Using GLLB-SC in GPAW, we calculate the minimum direct gap of 10 crystals of three elements in sequence until one reaches 2.70 eV within 0.30 eV. Before the calculations, each crystal structure was relaxed with PBEsol.

For all candidates, the mean atomic mass is available beforehand:

```
candidate  structure  mean atomic mass (u)
SrHfN2          R-3m                  73.5
Si2Ge3Sn       I-4m2                  65.5
MgZn2O3        I-4m2                  33.8
HfSiO4         F-43m                  45.1
YScO3           P3m1                  36.4
YCuO2           R-3m                  46.1
ZrHfS4        P2_1/m                  66.3
TiCdN2          R-3m                  47.1
KHF2          I4/mcm                  19.5
GaCuO2        Pna2_1                  41.3
```

Earlier results for crystals of three elements show that a higher mean atomic mass mostly goes with a smaller minimum direct gap, which guides the choice of candidates.

The first candidate is TiCdN2, with a minimum direct gap of 2.36 eV.

This is too low, so a crystal with a lower mean atomic mass follows: HfSiO4, with 45.1 u. It gives 9.56 eV.

This is too high, so a crystal with a higher mean atomic mass follows: YCuO2, with 46.1 u. It gives 5.35 eV.

The search ends without a match. The results so far and the guiding rule place the wanted crystal at a mean atomic mass between 46.1 u and 47.1 u, yet no untried candidate lies in that interval. The closest result, 2.36 eV, belongs to TiCdN2.